Task: find the strain along [110] under uniaxial stress at which the mean nearest-neighbour distance of GaAlSb2 (P-4m2) reaches 2.703 Å, within 0.001 Å. Each run calculates the mean nearest-neighbour distance with PET-OMat-S in UPET 0.3.1. The available settings are 0, +1, +2 and +3 %. Runs at other settings are not possible.

A first run at 0 % yields 2.695 Å. The value is too low, and stretching a crystal usually moves its atoms apart. The next setting is therefore +1 %, with a result of 2.699 Å. The linear estimate from the last two runs is about +2.0 %. The next run uses the nearest available setting, +2 %, and gives 2.703 Å. This meets the target 2.703 Å within the tolerance. The search ends here, after three runs.